For In5CuSe4S4 (Cmm2), we look for the strain along [010] under uniaxial stress that gives a volume per atom of 25.649 Å³ within 0.030 Å³. The volume per atom is calculated with PET-OMat-S+D3(BJ), using UPET. The available settings are -4.5, -3, -1.5 and 0 %. Values between them cannot be run.

Starting at 0 %, the calculation gives 25.800 Å³. At this point the result is too high. It is known that stretching a crystal usually gives it more volume. Applying this, the next setting is -3 %, and the run gives 25.431 Å³. A linear estimate from the last two runs puts the target near -1.2 %. We use the closest available setting, -1.5 %. It gives 25.629 Å³. The value is close enough to the target of 25.649 Å³, so no further run is needed.